## Screening crystals of two elements for a target maximum zone-centre phonon frequency without LO shift

The aim is to identify, among 12 crystals of two elements, a crystal whose maximum zone-centre phonon frequency without LO shift is 1637 cm⁻¹ within 10 cm⁻¹. Candidates are calculated sequentially with PBEsol, using VASP.

The candidates and their mean nearest-neighbour distance, known from earlier calculations, are as follows.

```
candidate    structure  mean nearest-neighbour distance (Å)
Li3Al2            R-3m                               2.7146
TlHg         CsCl type                               3.2484
MoPb2           P6_222                               2.9504
Co3Mo       Cu3Au type                               2.5031
Si7Sn             Amm2                               2.3785
Co2Pd            P-3m1                               2.4571
ZrPt3       Cu3Au type                               2.8261
MnCu3       Cu3Au type                               2.5706
InN          rock salt                               2.3249
PdSe2             Pa-3                               2.4920
NaAg2      cubic Laves                               2.9341
GdC2            I4/mmm                               1.6870
```

Among crystals of two elements, a larger mean nearest-neighbour distance has in earlier results mostly gone with a lower maximum zone-centre phonon frequency without LO shift, and the choice is made accordingly.

For the first candidate, ZrPt3, the maximum zone-centre phonon frequency without LO shift comes out as 178 cm⁻¹. The result is too low. The next candidate therefore has a smaller mean nearest-neighbour distance: GdC2, at 1.6870 Å, which gives 1638 cm⁻¹. This meets the target within the tolerance, and the crystal sought is thus identified.